# Determination of the pressure at which Ba2Sc4ZrHfO12 (Pm) attains a target lattice parameter a

The pressure at which the lattice parameter a of Ba2Sc4ZrHfO12 (Pm) reaches 5.3239 Å, within 0.0070 Å, was sought by calculations at the PBEsol level with Quantum ESPRESSO 7.5. Runs are available at 0, 4, 8 and 16 GPa only.

The first run, at 4 GPa, gave 5.3579 Å. A value that is too high has been obtained up to this point. Since pressure usually shortens the lattice parameters, the setting 16 GPa is selected next, and the result is 5.2530 Å. A straight line through the last two runs reaches the target at about 7.9 GPa. The nearest available setting, 8 GPa, was used next and gave 5.3203 Å. The tolerance is met, and the search is concluded with three runs in total.